Memo: strain along [0001] under uniaxial stress needed to reach a target density for AlBAsN (R3m)

Target: a density of 4.45 g/cm³ for AlBAsN (R3m), within 0.01 g/cm³. The setting varied is strain along [0001] under uniaxial stress, and the density is calculated with PET-OMAD-S+D3(BJ) using UPET. Only the following settings can be checked: -3, -2, -1 and 0 %.

Starting at 0 % yields 4.35 g/cm³.

So far the value is too low, and stretching a crystal usually lowers its density. On that basis −1 % is next. Outcome: 4.38 g/cm³.

Drawing a straight line through the last two results puts the target near −3.3 %. At −3 %, the nearest setting available, the result is 4.44 g/cm³.

This lies within tolerance of the target of 4.45 g/cm³, and the search ends after three runs.

For reference, the runs are tabulated here in the sequence in which they were carried out.

```
strain (%)  density (g/cm³)
0                      4.35
−1                     4.38
−3                     4.44
```